**Selection from crystals that contain magnesium by effective electron mass**

A crystal with an effective electron mass of 0.460 mₑ, within 0.020 mₑ, was sought among 12 crystals that contain magnesium. The effective electron mass was calculated for one candidate after another with PBE in Quantum ESPRESSO.

Earlier calculations have already provided the minimum direct gap of every candidate. These values are listed here:

```
candidate           minimum direct gap (eV)
Mg3Cd3Se5S (P3m1)                     1.099
MgCdS2 (R-3m)                         1.533
MgSnC2N4 (C2/m)                       1.125
MgZn4SeS4 (R3m)                       1.705
Mg2HfGeO6 (R3)                        3.863
Ba2MgF6 (P-3m1)                       5.554
MgHfO3 (Cmce)                         3.465
MgHf2O5 (Cmcm)                        4.906
Mg3Zn4Se5S2 (R3m)                     1.448
MgZn2CdSe4 (P-42m)                    1.225
MgMn2O4 (Fddd)                        1.141
LiMgAlF6 (P-31c)                      7.628
```

Among crystals that contain magnesium, earlier results indicate that the effective electron mass is mostly larger where the minimum direct gap is larger. This served as a guide in the search. For MgZn2CdSe4, the first candidate, the effective electron mass came out as 0.109 mₑ. To bring the result up, Mg2HfGeO6 was taken next, as its minimum direct gap of 3.863 eV is larger. It gave 0.446 mₑ. The tolerance is met, so this is the crystal that was being looked for.